We sought the biaxial strain in the (001) plane at which the volume per atom of Sc5InN6 (P4/mmm) reaches 10.99 Å³ to within 0.03 Å³, using PBEsol calculations in Quantum ESPRESSO. Runs are available at -3, -2, -1 and 0 % and at no other settings.

The first calculation, at 0 %, gave 11.40 Å³. The current result was too high, and given that stretching a crystal usually gives it more volume, the appropriate next setting was −2 %. This run returned 11.09 Å³.

From a linear estimate through the last two runs, the target should be reached at roughly −2.6 %. At −3 %, the closest accessible setting, the value was 10.93 Å³. Although the target of 10.99 Å³ is bracketed by the results for −3 % and −2 %, two neighbouring settings, neither lies within the tolerance, so the search stops without a match. The closest result is 10.93 Å³, obtained with −3 %. Interpolating linearly, the target would be reached at roughly −2.6 %.